**The mean nearest-neighbour distance of CdSnSe2 (single layer) as a function of the strain along a shortest lattice vector under uniaxial stress**

For CdSnSe2 (single layer), the mean nearest-neighbour distance depends on the strain along a shortest lattice vector under uniaxial stress. The aim is a mean nearest-neighbour distance of 2.6236 Å, within 0.0004 Å. We calculate it with r2SCAN+D3(BJ) in GPAW 26.7.0. Runs are possible at 0, +0.75, +1.5 and +3 %, and at no other setting.

The first run, at 0 %, gives 2.6217 Å.

The current value is too low. We recall that stretching a crystal usually moves its atoms apart. This points to +1.5 % as the next setting, and the calculation gives 2.6259 Å.

A linear estimate from the last two results points to about +0.68 %. We take the closest setting, +0.75 %, and obtain 2.6238 Å.

That value falls within the tolerance, and the search stops here.